### A search of crystals of space group P6_3mc for a given longitudinal speed of sound

Which of 13 crystals of space group P6_3mc has a longitudinal speed of sound of 4.463 km/s, within 0.200 km/s? The longitudinal speed of sound is calculated with MACE-MPA-0+D3(BJ) in MACE, one candidate at a time. We start from earlier calculations of the volume per atom. The table gives it for every candidate.

<table>
<tr><th>candidate</th><th>volume per atom (Å³)</th></tr>
<tr><td>YScCO</td><td>15.3</td></tr>
<tr><td>Cd4HgSe5</td><td>29.1</td></tr>
<tr><td>YGaCO</td><td>13.4</td></tr>
<tr><td>ZnHgS2</td><td>22.6</td></tr>
<tr><td>ZnHgSe2</td><td>26.0</td></tr>
<tr><td>YAlCO</td><td>13.3</td></tr>
<tr><td>YInCO</td><td>16.1</td></tr>
<tr><td>In3AsP2</td><td>26.8</td></tr>
<tr><td>TiSiC2</td><td>11.5</td></tr>
<tr><td>NbInC2</td><td>15.4</td></tr>
<tr><td>NaLi2Sb</td><td>21.5</td></tr>
<tr><td>NbAlC2</td><td>13.1</td></tr>
<tr><td>HgZnTe2</td><td>31.8</td></tr>
</table>

The choice is guided by earlier results. For crystals of space group P6_3mc, a larger volume per atom mostly means a lower longitudinal speed of sound.

First comes NbAlC2. The calculated longitudinal speed of sound is 6.513 km/s. Since the result is too high, the next choice is NaLi2Sb, with a larger volume per atom of 21.5 Å³. The calculation gives 4.378 km/s. This crystal is the one we were looking for. The search ends after two runs.